For GaAlSb2 (R3m), we look for the share of Al replaced by In that brings the density to 5.80 g/cm³, to within 0.04 g/cm³, using LDA calculations in the unnamed code. Runs can be done only at 0, 25, 50, 75 and 100 %, and at no other settings.

The search opens with a run at 25 %. The result is 5.24 g/cm³.

That is below the target, and a single run does not show which way to move, so a second run is made at 75 %. It gives 5.63 g/cm³.

By a linear estimate from the last two points, the target sits at about 97 %. The run at 100 %, the closest available, gives 5.81 g/cm³.

That falls within tolerance, which finishes the search in three runs.